At which strain along [11-20] under uniaxial stress does Pb6Te5Se (P-3m1) have a volume per atom of 33.723 Å³? Tolerance 0.030 Å³. Runs use r2SCAN in VASP 6.6.1. We can compute at -2, -1, 0, +1 and +2 % and at no other settings.

First run at 0 %: 33.963 Å³. Value too high at this point. Stretching a crystal usually gives it more volume, so we try −1 % next. The run gives 33.834 Å³. A line through the last two points hits the target near −1.9 %. Closest option is −2 %. Got 33.703 Å³. This meets the target of 33.723 Å³. Done after three runs.